Setting the density of Ta5Si3 (I4/mcm) through the biaxial strain in the (001) plane

The task was to find, by calculation with PET-OMat-S in UPET 0.3.1, the biaxial strain in the (001) plane at which Ta5Si3 (I4/mcm) has a density of 13.10 g/cm³ within 0.03 g/cm³. Keep in mind that we can run it at -1.6, -0.8, 0, +0.8 and +1.6 %, and at no other setting.

The first run, at 0 %, gave 12.80 g/cm³. The value so far is too low. Since stretching a crystal usually lowers its density, the next setting belongs on the side that corrects this, so I tried -0.8 %, which gives 12.94 g/cm³. A linear estimate from the last two runs gives about -1.71 %. The next run was therefore at -1.6 %, the nearest available setting, with a result of 13.08 g/cm³. That meets the target within the tolerance, so there was no need to go further. In all, the search used three runs.